**Looking through crystals that contain nickel for a wanted mean nearest-neighbour distance**

Aim: among 9 crystals that contain nickel, find one with a mean nearest-neighbour distance of 2.3095 Å (tolerance 0.0100 Å). Each candidate is calculated in turn with r2SCAN+rVV10, using VASP 6.6.1.

The table gives the mean atomic mass of every candidate, already known before the search.

```
candidate            mean atomic mass (u)
NiPt3 (Cu3Au type)                    161
Sr2NiMoO6 (Fm-3m)                      43
TaCoNiSi2 (I-4m2)                      71
ZrNi4Sn (F-43m)                        74
Nb2Al3Ni (P6_3/mmc)                    54
NiSi (Pmmn)                            43
NiPtRuSi6 (P3m1)                       58
NiSe (P4_2/mmc)                        69
CoNiRuSi6 (P3m1)                       43
```

Earlier results for crystals that contain nickel show that those with a higher mean atomic mass mostly have a larger mean nearest-neighbour distance. Used this to choose the next candidate.

Run 1: TaCoNiSi2, with a mean nearest-neighbour distance of 2.3272 Å.

Too high, so next a crystal with a lower mean atomic mass: NiSe (mean atomic mass 69 u), which gives 2.3069 Å.

Match found: this is the crystal that was looked for. Search closed.